We looked among 9 films with (11-20) faces that contain iodine for one whose ionisation energy came to 5.03 eV, within 0.09 eV, calculating one candidate after another with PBEsol in VASP. The mean nearest-neighbour distance of the candidates had been calculated before, and the values appear in the table below.

```
candidate        crystal structure                   film  mean nearest-neighbour distance (Å)
Cd2PI(11-20)                  P3m1                 10.9 Å                                2.567
KMgNiIO6(11-20)               P312                  5.2 Å                                1.954
ZnCdAsI(11-20)                 R3m                  8.9 Å                                2.489
AgAuI2(11-20)                  R3m                  4.6 Å                                2.674
Zn2AsI(11-20)                 P3m1                  6.2 Å                                2.435
Y3Si2I(11-20)                P-3m1                  4.1 Å                                2.741
Li2IBr(11-20)                    –  8 Å, I at the surface                                2.541
Cd2AsI(11-20)                  R3m                  6.7 Å                                2.620
KSr2AsI2(11-20)              P-6m2                  9.0 Å                                3.155
```

Earlier results for films with (11-20) faces that contain iodine showed that those with a larger mean nearest-neighbour distance mostly had a lower ionisation energy, and this guided the choice.

1. The search began with Li2IBr(11-20), which gave 6.79 eV.
2. That was too high, so the next candidate had a larger mean nearest-neighbour distance: KSr2AsI2(11-20), with 3.155 Å. It gave 3.22 eV.
3. Joining the last two results with a straight line suggested a mean nearest-neighbour distance near 2.844 Å. Y3Si2I(11-20), at 2.741 Å, was the nearest remaining choice and gave 3.75 eV.
4. The value was too low, pointing to a smaller mean nearest-neighbour distance. The next candidate, Cd2PI(11-20) with 2.567 Å, gave 5.01 eV.

This was the crystal in question, since its value lay within the tolerance of the target.